Goal: the biaxial strain in the (0001) plane at which the volume per atom of ZrCo6Si3Ge3 (P-6m2) reaches 12.700 Å³, within 0.020 Å³. Calculations with PBEsol in VASP answer this. At present, runs can be done only at 0, +0.8, +1.6 and +2.4 %.

At 0 %, the first run gives 12.266 Å³. It is known that stretching a crystal usually gives it more volume. With the value too low, the next setting is +1.6 %, and it gives 12.554 Å³.

A linear estimate from the last two runs puts the target near +2.41 %. We run at +2.4 %, the closest available setting, and get 12.697 Å³. The target, 12.700 Å³, is met within tolerance. Search complete.

The runs described above are collected below in the order they were carried out.

\begin{tabular}{lr}
\hline
strain (\%) & volume per atom (Å³) \\
\hline
0 & 12.266 \\
1.6 & 12.554 \\
2.4 & 12.697 \\
\hline
\end{tabular}